At what biaxial strain in the (0001) plane does the Fermi velocity of TaWN2 (P-6m2) reach 5.541 ×10⁵ m/s, within 0.040 ×10⁵ m/s? Calculations with LDA (VWN) in FLEUR MaX-R8.1 are used to answer this. Before these calculations, the structures were relaxed with PBEsol. The available runs are limited to the settings -3.6, -2.4, -1.2 and 0 %.

The first calculation, at -2.4 %, yields 6.147 ×10⁵ m/s.
The value exceeds the target. As one run does not reveal the direction, 0 % is tried next, giving 5.543 ×10⁵ m/s.
That result lies within the tolerance, and the search is complete.